## Search for an effective electron mass target among crystals of space group Pmmm that contain bromine

Which of the 11 crystals of space group Pmmm that contain bromine has an effective electron mass of 0.297 mₑ, to within 0.009 mₑ? Calculations with PBEsol in VASP answer this, taking one candidate at a time.

Earlier calculations give the following values of band gap for the candidates.

| candidate | band gap (eV) |
|---|---|
| Cs2CdPbBr3Cl3 | 0.9 |
| Cs2SnPbI5Br | 0.6 |
| Ca6As2Br3Cl3 | 1.5 |
| Rb2SnPbIBr5 | 0.6 |
| Cs2SnPbBr3Cl3 | 0.8 |
| NaCdHBr2 | 1.5 |
| CsPbIBrCl | 1.3 |
| Rb2CaSnIBr5 | 1.0 |
| MgAgHBr2 | 1.9 |
| Cs2Pb2Br3Cl3 | 1.5 |
| NaMgHBr2 | 3.5 |

Rule from earlier results, limited to crystals of space group Pmmm that contain bromine: a larger band gap mostly goes with a larger effective electron mass. This rule guides the choice.

1. Starting with Cs2CdPbBr3Cl3, the calculated effective electron mass is 0.326 mₑ.
2. Too high. Next: Cs2SnPbI5Br, with a smaller band gap (0.6 eV). Result: 0.119 mₑ.
3. The result falls short of the target. The next candidate has a larger band gap: Cs2SnPbBr3Cl3 (0.8 eV), giving 0.148 mₑ.

The search ends without a result. From the results so far and the rule that guided the search, the wanted crystal should have a band gap between 0.8 eV and 0.9 eV. No untried candidate lies in this range. The closest result is that of Cs2CdPbBr3Cl3, 0.326 mₑ.